We search 12 crystals that contain aluminium for a minimum direct gap of 5.59 eV, allowing a tolerance of 0.20 eV. Each candidate is treated individually with VASP 6.6.1 at the G0W0@PBEsol level. The crystal structures entering these calculations had been optimized with r2SCAN.

The mean atomic mass of each candidate, already known, is listed below.

\begin{tabular}{lrr}
\hline
candidate & structure & mean atomic mass (u) \\
\hline
GaAlAs2 & P-4m2 & 61.6 \\
Sc2AlInO6 & R3 & 32.8 \\
YAl3O6 & C2/m & 26.6 \\
Al4Bi2SbAs & P-42m & 90.3 \\
YAlO3 & P6\_3/mmc & 32.8 \\
AlGa2As3 & I-4m2 & 65.2 \\
ScAlIn2N4 & Cm & 44.7 \\
Al4AsP3 & Pm & 34.5 \\
AlInSbAs & Pmm2 & 84.6 \\
Al2AsP & Pmn2\_1 & 40.0 \\
AlGa2Ag3O6 & C2/m & 48.8 \\
Al3GaSb2As2 & Pm & 68.0 \\
\hline
\end{tabular}

Among crystals that contain aluminium, previous calculations indicate that a higher mean atomic mass generally accompanies a smaller minimum direct gap, and the selection is made accordingly.

The search starts with AlGa2Ag3O6, which gives 2.26 eV. This result is too low, so a crystal with a lower mean atomic mass is chosen next: YAl3O6, with a mean atomic mass of 26.6 u. It gives 6.86 eV. The value lies above the target. The next candidate, Al2AsP, has a higher mean atomic mass of 40.0 u and gives 2.01 eV. With the result too low, Sc2AlInO6 is selected for its lower mean atomic mass (32.8 u). Its calculated value is 5.56 eV. Accordingly, this is the crystal in question, and the search ends here.